The aim was to identify, among 9 crystals that contain indium, a crystal whose band gap equals 1.94 eV to within 0.06 eV. Calculations at the G0W0@r2SCAN level were run with VASP 6.6.1 for one candidate at a time. The geometries used were obtained from a preceding relaxation with r2SCAN.

For all candidates, the mean atomic mass was known beforehand. The values are given below.

\begin{tabular}{lrr}
\hline
candidate & structure & mean atomic mass (u) \\
\hline
YSc2In2N5 & R-3m & 48 \\
InCuSeS & Cc & 72 \\
AlIn6Sb7 & R3 & 112 \\
AlGaIn2As4 & R3m & 78 \\
Sc2AlInN4 & C2/m & 36 \\
AlGaIn2N4 & R3m & 48 \\
AlGaIn2P4 & R3m & 56 \\
Al3In2As4P & Imm2 & 64 \\
GaIn2AsP2 & Cm & 73 \\
\hline
\end{tabular}

Among crystals that contain indium, a higher mean atomic mass has mostly been found together with a smaller band gap in earlier results. The choice of the next candidate is guided by this.

1. A first calculation for Sc2AlInN4 gave 2.79 eV.
2. Since the last result was too high, a candidate with a higher mean atomic mass was taken. For Al3In2As4P (64 u), 1.97 eV was obtained.

This crystal is therefore the one that was sought, and the search is ended.